# Screening crystals that contain bismuth by minimum optical phonon frequency

This search asks which of 13 crystals that contain bismuth has a minimum optical phonon frequency of 39.52 cm⁻¹ to within 2.00 cm⁻¹. Candidates are calculated one by one with PET-OMAD-S, using UPET. The table below lists the bulk modulus of each candidate, taken from earlier calculations.

```
candidate,structure,bulk modulus (GPa)
AlGaBiAs,R3m,48.9
AlGaBiAs,I2_12_12_1,51.1
Pd2PtBi3,R-3c,102.1
Nb2BiSbS4,P-3m1,82.1
Ti2TaBi,P4/mmm,113.2
Ga2InBi2Sb,P3m1,40.4
K2Be2BiAs,P-6m2,33.1
Ga3BiAs2,I-4m2,54.6
TaNbBi2,Imm2,117.8
Y4InPd4Bi,P4/m,85.5
Zr2AlRh4Bi,R-3m,147.6
PtBiSe,P2_13,100.5
AlGa3Bi2As2,Cmm2,50.0
```

The choice is guided by a trend seen in earlier results for crystals that contain bismuth: a higher bulk modulus mostly means a higher minimum optical phonon frequency.

1. The search begins with Zr2AlRh4Bi. Its calculated minimum optical phonon frequency is 63.97 cm⁻¹.
2. This is too high, so we go to a crystal with a lower bulk modulus: Pd2PtBi3, whose bulk modulus is 102.1 GPa. It gives 51.91 cm⁻¹.
3. Linear estimation from the last two results points to a bulk modulus of about 55.4 GPa. Next is Ga3BiAs2, closest at 54.6 GPa, giving 46.93 cm⁻¹.
4. Too high, so we pick a lower bulk modulus. For Ga2InBi2Sb, with 40.4 GPa, we get 23.04 cm⁻¹.
5. From the last two results, a linear estimate suggests a bulk modulus of about 50.2 GPa. We take AlGa3Bi2As2, the nearest remaining crystal at 50.0 GPa, and get 40.19 cm⁻¹.

This is the crystal we were after, which ends the search after five runs.